The task: find the biaxial strain in the (10-10) plane at which AlBN2 (P3m1) has a band gap of 3.92 eV, to within 0.02 eV. Each run is an AM05 calculation in SIESTA. Only the settings -2.4, -1.2, 0, +1.2 and +2.4 % are available for runs.

We start at 0 % and get 4.06 eV. We are too high, and a single run says nothing about the direction. So we also run at +2.4 %, which gives 3.70 eV. From the last two runs, a linear estimate puts the target at about +0.9 %. At +1.2 %, the nearest available setting, the result is 3.92 eV. The result is within the tolerance, so no more runs are needed. The search took three runs.

The table below lists all runs described above, in the order in which they were made.

| strain (%) | band gap (eV) |
|---|---|
| 0 | 4.06 |
| 2.4 | 3.70 |
| 1.2 | 3.92 |